Goal: among 11 crystals that contain calcium, one with a formation energy of -1.64 eV/atom, within 0.10 eV/atom. Candidates run one by one with SevenNet-0 in SevenNet. The mean nearest-neighbour distance of each candidate is known from earlier calculations.

| candidate | structure | mean nearest-neighbour distance (Å) |
|---|---|---|
| CaBe3O4 | Amm2 | 1.670 |
| CaSe | rock salt | 2.982 |
| NaCa | P4/mmm | 3.841 |
| CaZrN2 | R-3m | 2.334 |
| SrCaZrRuO6 | Pmmm | 2.178 |
| Ca3SiO | Imma | 2.516 |
| CaO | rock salt | 2.419 |
| SrCa | P4/mmm | 4.080 |
| CaMnCoP2 | I-4m2 | 2.406 |
| CaCu2Sn2 | P4/nmm | 2.750 |
| SrCaHf2O6 | P4/mmm | 2.227 |

For crystals that contain calcium, earlier results link a larger mean nearest-neighbour distance mostly to a higher formation energy, which guides the next choice. CaO first: -2.99 eV/atom. The result is too low, so CaSe follows, its mean nearest-neighbour distance larger at 2.982 Å. Result -2.03 eV/atom. The value lies below the target, and a candidate with a larger mean nearest-neighbour distance is taken: NaCa (3.841 Å), which gives 0.09 eV/atom. The search ended without a match after three runs. From the results so far and the search rule, the wanted crystal should have a mean nearest-neighbour distance between 2.982 Å and 3.841 Å, but no untried candidate falls in that range. The closest result was that of CaSe, at -2.03 eV/atom.